Screening of films that contain antimony for a given ionisation energy

Calculations with r2SCAN in the unnamed code are made for one candidate at a time to find which of 10 films that contain antimony has an ionisation energy of 7.58 eV to within 0.05 eV. The candidates and their mean nearest-neighbour distances, as obtained in earlier calculations, are listed here.

```
candidate           crystal structure                    film  mean nearest-neighbour distance (Å)
AlGaSbP(11-20)                    R3m                   8.3 Å                                2.424
AlInSbN(11-20)                   P3m1                   7.7 Å                                2.098
AlInSbAs(11-20)                  P3m1                   8.6 Å                                2.537
LiSbO3(11-20)                     R-3                   7.8 Å                                1.947
Ga4BSb2As3(11-20)                 R3m                   4.0 Å                                2.339
AlIn4Sb3As2(11-20)                R3m                   4.5 Å                                2.630
ScPdSb(110)              half-Heusler                   4.4 Å                                2.583
GaSb(110)                           –  9 Å, Sb at the surface                                2.630
Li4CuAuSb2(11-20)                 R3m                  11.3 Å                                2.639
Ga6Sb2AsP3(100)                    C2                  18.4 Å                                2.418
```

The choice of candidates follows a trend seen earlier for films that contain antimony. Where the mean nearest-neighbour distance is larger, the ionisation energy is mostly lower.

GaSb(110) is calculated first and gives 4.62 eV. This is too low, so a crystal with a smaller mean nearest-neighbour distance is next: LiSbO3(11-20), with 1.947 Å. It gives 7.61 eV. This crystal meets the target, and no further candidates need to be checked.